Below, 12 crystals that contain selenium are examined one at a time until one has a mean nearest-neighbour distance within 0.020 Å of 2.659 Å. Each mean nearest-neighbour distance is calculated with RPBE in GPAW 26.7.0. The following table lists the known mean atomic mass of each candidate.

| candidate | structure | mean atomic mass (u) |
|---|---|---|
| HgSe | zinc blende | 139.8 |
| Hg3TeSeS | P3m1 | 140.1 |
| ZnCd2Se3 | I-4m2 | 87.9 |
| ZnSe | wurtzite | 72.2 |
| MgHgTeSe | R3m | 107.9 |
| Zn4Se3S | P-43m | 66.3 |
| CdHgTeSe | R3m | 129.9 |
| Cd2TeSe | P3m1 | 107.8 |
| Pb2TeSe | P3m1 | 155.2 |
| Mg2PbSe3 | P-3m1 | 82.1 |
| In2CdSe4 | I-42m | 94.0 |
| Zn4SeS3 | P-43m | 54.6 |

Among crystals that contain selenium, a higher mean atomic mass has mostly gone with a larger mean nearest-neighbour distance in earlier results. We use this to pick the next candidate. Starting with Hg3TeSeS, we obtain 2.720 Å. Since the result exceeds the target, the next choice is CdHgTeSe, whose mean atomic mass of 129.9 u is lower. It yields 2.771 Å. The result for CdHgTeSe moved away from the target, against the rule of thumb, so the mean atomic mass is not all that counts. The search continues. Since the result exceeds the target, the next choice is Cd2TeSe, whose mean atomic mass of 107.8 u is lower. It yields 2.775 Å. The rule of thumb fails for Cd2TeSe, whose result lies further from the target. So the mean atomic mass is not the only thing that counts. We continue the search. Since the result exceeds the target, the next choice is ZnCd2Se3, whose mean atomic mass of 87.9 u is lower. It yields 2.624 Å. A straight line through the last two results puts the target at a mean atomic mass of about 92.5 u. Of the remaining candidates, In2CdSe4 comes nearest (94.0 u), and it gives 2.670 Å. So this is the crystal that was looked for, and no further candidates need to be checked.